We want to find which of 11 crystals of three elements has a minimum direct gap of 4.51 eV, within 0.10 eV. We calculate the minimum direct gap for one candidate at a time with PBEsol in VASP 6.6.1. From earlier calculations, I already know the formation energy of every candidate:

```
candidate	formation energy (eV/atom)
AlC2N (P222_1)	0.3692
MgZn7Se8 (Pm)	-0.7240
Sr6ZrO8 (Fm-3m)	-3.0116
SnSiO4 (P2_12_12)	-2.1383
AgGaS2 (P3m1)	-0.4113
CdCN2 (I-42d)	0.0763
Si5SnN8 (Pm)	-0.9317
VInO4 (C2/m)	-2.1002
HgPtO2 (P2_1/c)	-0.4200
RbCdF3 (cubic perovskite)	-2.4315
AgAuO (Cmme)	-0.0329
```

To choose the next candidate, I rely on earlier results for crystals of three elements: those with a higher formation energy mostly have a smaller minimum direct gap. The first candidate is MgZn7Se8, and its minimum direct gap is 1.36 eV. With the result below the target, we turn to a lower formation energy. The candidate RbCdF3 has a formation energy of −2.4315 eV/atom and gives 4.57 eV. This matches 4.51 eV within the tolerance, so the search ends here after two runs.